Target: an estimated Vickers hardness of 3.9 GPa, with a tolerance of 0.1 GPa. Candidates: 15 crystals of space group Imm2 that contain antimony. Each is calculated in turn with PET-MAD-S 1.6 in UPET. For each candidate, the volume per atom from earlier calculations is listed here.

| candidate | volume per atom (Å³) |
|---|---|
| AlGa4Sb5 | 29.039 |
| Al5SbAs2P2 | 23.124 |
| Ga5Sb3P2 | 25.080 |
| Al5Sb2As3 | 25.417 |
| GaIn2Sb3 | 32.868 |
| Ga4InSb3P2 | 26.244 |
| Ga3Sb2As | 26.745 |
| Al2GaSb2P | 26.052 |
| In3Sb2As | 32.631 |
| Al5Sb4P | 27.478 |
| Ga2InSb3 | 30.847 |
| In5SbP4 | 27.327 |
| AlIn2SbP2 | 26.727 |
| B5SbP4 | 12.762 |
| Ga5Sb2As2P | 24.533 |

Among crystals of space group Imm2 that contain antimony, a larger volume per atom has mostly gone with a lower estimated Vickers hardness in earlier results, and this guides which candidate we try.

We start with Al5SbAs2P2. Its estimated Vickers hardness comes out as 5.9 GPa.

The last value is too high. A larger volume per atom points to Al5Sb2As3, at 25.417 Å³, which gives 5.2 GPa.

A straight line through the last two results puts the target at a volume per atom of about 29.675 Å³. Of the remaining candidates, AlGa4Sb5 comes closest, with 29.039 Å³, and gives 4.2 GPa.

A linear estimate based on the last two results gives a volume per atom of about 30.126 Å³. The closest remaining candidate, Ga2InSb3 with 30.847 Å³, gives 3.9 GPa.

This crystal meets the target, and the search ends after four runs.